Which of 13 films that contain indium has an ionisation energy of 4.813 eV, to within 0.030 eV? We calculate the ionisation energy with PBE+D4 in CP2K, one candidate at a time. The atomic positions and cell shapes come from an earlier relaxation with PBEsol.

Earlier calculations have already provided the band gap for all candidates. They are collected in the following table.

```
candidate          crystal structure                    film  band gap (eV)
InAs(110)                zinc blende                   4.3 Å           1.55
InCuO2(11-20)               P6_3/mmc                   5.0 Å           0.20
In3AsP2(100)                   I-4m2                   8.4 Å           1.14
AlInTeC(11-20)                   R3m                   3.6 Å           0.97
GaIn4As5(11-20)                  R3m                   8.5 Å           0.96
Al2In3As4N(010)                  R3m                   6.0 Å           0.45
Ga2InSb2As(11-20)               P3m1                   4.3 Å           1.15
InP(110)                 zinc blende                  10.4 Å           1.10
InAlN2(11-20)                   P3m1                   9.9 Å           1.09
In2AsN(11-20)                   P3m1                   5.8 Å           0.37
GaInSb2(11-20)                   R3m                   8.9 Å           0.67
In5Sb2As3(100)                 I-4m2                   8.9 Å           0.66
Ga3In3As5P(100)                    –  12 Å, P at the surface           0.95
```

Among films that contain indium, a larger band gap has mostly gone together with a higher ionisation energy in earlier results, and this guides our choice.

1. Starting with InAs(110), we obtain 5.099 eV.
2. The value lies above the target. Moving to a smaller band gap, we calculate Ga2InSb2As(11-20), whose band gap is 1.15 eV, and get 4.801 eV.

This is the crystal we were looking for, and the search ends here after two runs.